# Selecting from aluminium-doped crystals by maximum gap near the Fermi level

The target is a maximum gap near the Fermi level of 0.7 eV, with a tolerance of 0.1 eV. We compute candidates from 12 aluminium-doped crystals one after the other, using PBEsol in VASP 6.6.1. Before the search starts, we list the distance to the site's neighbours of each candidate from earlier calculations.

```
candidate   crystal structure                      defect  mean distance to neighbours (Å)
WSnO5                  Pmc2_1  Al-doped, cell of 28 atoms                            1.932
ZnCdSe2                 P-4m2  Al-doped, cell of 32 atoms                            2.439
Zn5Cd3S8                 P3m1  Al-doped, cell of 48 atoms                            2.308
Sc2O3                    R-3c  Al-doped, cell of 40 atoms                            1.982
Zn2Cd2SeS3                 Cm  Al-doped, cell of 32 atoms                            2.304
CdPbTeS                   R3m  Al-doped, cell of 28 atoms                            2.719
Y2Si2O7                  C2/m  Al-doped, cell of 33 atoms                            1.753
GeC3O8                     C2  Al-doped, cell of 24 atoms                            1.740
Si5SnC6                    Cm  Al-doped, cell of 24 atoms                            1.993
LaNbSi2O8               I-4m2  Al-doped, cell of 48 atoms                            1.797
ScGa2InO6               P-3m1  Al-doped, cell of 30 atoms                            1.868
Hf2SiSnO8               I-4m2  Al-doped, cell of 48 atoms                            1.750
```

Among aluminium-doped crystals, a larger distance to the site's neighbours has mostly gone together with a smaller maximum gap near the Fermi level in earlier results, and the search makes use of this.

We start with Al-doped Si5SnC6. The calculation gives 1.8 eV. Too high. Next comes Al-doped Zn2Cd2SeS3, with a larger distance to the site's neighbours of 2.304 Å. We obtain 1.2 eV. This is too high, so we take a crystal with a larger distance to the site's neighbours next: Al-doped ZnCdSe2, whose distance to the site's neighbours is 2.439 Å. It gives 0.7 eV. This crystal matches the target of 0.7 eV, and the search stops after three runs.